The task is to find a strain along [001] under uniaxial stress for ZrTi3N4 (C2/m). At that strain along [001] under uniaxial stress, the transverse strain should be 0.39 %, within 0.04 %. Calculations with PET-MAD-S 1.6 in UPET answer this. The settings at which a calculation may be performed are restricted to -1.5, -0.75, +0.75 and +1.5 %.

The first run is at -0.75 %. It gives 0.21 %.

So far the result was too low. It is known that a crystal that is stretched in one direction usually shrinks across it. That pointed to -1.5 % as the next setting. The run gave 0.42 %.

The target is 0.39 %, and this is within the tolerance. We stop here.

Between the runs, the value 0.39 % is reached at roughly -1.393 %. This comes from interpolation.